### Searching crystals of space group P2/m for a target density

Among 15 crystals of space group P2/m, we look for a density of 5.668 g/cm³, within 0.300 g/cm³. One candidate at a time, PBEsol calculations in the unnamed code give the density.

For each candidate we already know the mean atomic mass, as listed below.

```
candidate    mean atomic mass (u)
MnFe2Co2Ni7                 57.95
Pt8Si3Ge                   143.13
CrMoSi2S2                   44.71
ZrHf3O8                     62.89
Pb4Te2SeS                  149.38
InAg2Sn                    112.32
VCuI2F                      77.46
CrMoC2S2                    39.35
NbVAs2Cl2                   60.77
SrCaMg4Sb4                  71.20
ZnSnPb2Te4                 138.61
Zr3TiO8                     37.46
Zn4Te2SeS                   78.47
CrMoGe2S2                   59.55
WMo5                       110.60
```

Earlier results for crystals of space group P2/m suggest a rule of thumb. If the mean atomic mass is higher, the density is mostly higher as well, and this steers the search. For ZnSnPb2Te4, the first candidate, we get 7.682 g/cm³. Too high, so we pick InAg2Sn, with a lower mean atomic mass of 112.32 u, and get 9.049 g/cm³. Contrary to the rule of thumb, the value for InAg2Sn lies further off, so the mean atomic mass is not the whole story. We need a lower result, so we take SrCaMg4Sb4, with a lower mean atomic mass of 71.20 u. The calculation gives 4.120 g/cm³. A straight line through the last two results puts the target at a mean atomic mass of about 84.11 u. Of the crystals left, Zn4Te2SeS comes nearest, with 78.47 u. It gives 6.586 g/cm³. Fitting a straight line to the last two results gives about 75.76 u for the mean atomic mass. The closest candidate left is VCuI2F (77.46 u), which yields 5.736 g/cm³. That makes this crystal the one we want, and we stop here.